Finding the pressure that gives Mg2Pb (antifluorite) the right lattice parameter a

At what pressure does Mg2Pb (antifluorite) arrive at a lattice parameter a of 6.56 Å, give or take 0.02 Å? The search below answers this with SevenNet-0 calculations in SevenNet. Runs are available at 0, 2, 4 and 8 GPa and at no other settings.

A first calculation at 0 GPa yields 6.92 Å. It is known that pressure usually shortens the lattice parameters. Since the value found so far is too high, the search shifts accordingly to 4 GPa, where the result is 6.69 Å.

A straight line through the last two runs reaches the target at about 6.3 GPa. The nearest available setting is 8 GPa, which gives 6.55 Å. This result is close enough to the target of 6.56 Å, and the search stops.